We search 11 cadmium-doped crystals for a change in volume per atom of 1.178 %, within 0.100 %. Each candidate needs its own calculation. These use PBEsol in the unnamed code.

Earlier calculations give the distance to the site's neighbours of every candidate. These values are listed below.

| candidate | crystal structure | defect | mean distance to neighbours (Å) |
|---|---|---|---|
| MgGa2SiN4 | I-42m | Cd-doped, cell of 40 atoms | 2.167 |
| AgPd2Sn | P4/mmm | Cd-doped, cell of 32 atoms | 2.863 |
| Si2N2O | Cmc2_1 | Cd-doped, cell of 40 atoms | 2.105 |
| Ge | diamond | Cd-doped, cell of 32 atoms | 2.552 |
| Sc2AlInO6 | R3 | Cd-doped, cell of 40 atoms | 2.217 |
| Ga2InN3 | Cm | Cd-doped, cell of 24 atoms | 2.183 |
| La3Au3Bi4 | I-43d | Cd-doped, cell of 40 atoms | 3.082 |
| Sc3InN | Pm-3m | Cd-doped, cell of 35 atoms | 3.114 |
| Al2Ga2SbAs3 | Amm2 | Cd-doped, cell of 48 atoms | 2.616 |
| GaAgSe2 | I-42d | Cd-doped, cell of 40 atoms | 2.603 |
| GaAl3As4 | P-3m1 | Cd-doped, cell of 32 atoms | 2.740 |

Earlier data on cadmium-doped crystals help here. In these, the change in volume per atom is mostly smaller where the distance to the site's neighbours is larger. This tells us which candidate to try. First comes Cd-doped GaAgSe2. The calculated change in volume per atom is 0.851 %. Too low. We move to a smaller distance to the site's neighbours and choose Cd-doped Ge (2.552 Å). The result is 1.239 %. The value agrees with 1.178 % within the tolerance. So this crystal is the one we wanted.